Calculations with PBE+D3(BJ) in Quantum ESPRESSO, performed for one candidate at a time, were used to find which of 9 crystals that contain aluminium has a density of 4.0 g/cm³, within 0.2 g/cm³.

Known values of the mean atomic mass for all candidates are given in the following table.

```
candidate         structure  mean atomic mass (u)
LaAlO3     cubic perovskite                    43
AlAuO2               P4/mmm                    64
AlB7Sb8               P-6m2                    67
Al2SeS                 P3m1                    41
Al2PN                   R3m                    25
AlB3SbN3               P3m1                    28
NaAlTe2                Amm2                    76
InAlSb2               P-4m2                    96
AlB2PN2                  Cm                    18
```

Among crystals that contain aluminium, a higher mean atomic mass has mostly gone with a higher density in earlier results. The search was guided by this relation.

With LaAlO3 as the first candidate, the density is 6.6 g/cm³. With the value above the target, we turned to AlB2PN2, whose mean atomic mass is lower at 18 u, giving 2.4 g/cm³. From the last two results, a straight line meets the target at a mean atomic mass of roughly 28 u. Among those left, AlB3SbN3 is nearest with 28 u, and its result is 4.8 g/cm³. Assuming a linear relation between the last two points, the target corresponds to a mean atomic mass of roughly 25 u. Among the candidates left, Al2PN is closest at 25 u, and it yields 2.8 g/cm³. With the results in hand and the search rule applied, the wanted crystal is expected to have a mean atomic mass between 25 u and 28 u. Among the candidates not yet tried, none lies in that range, and the search therefore ends here. The closest value was found for AlB3SbN3, namely 4.8 g/cm³.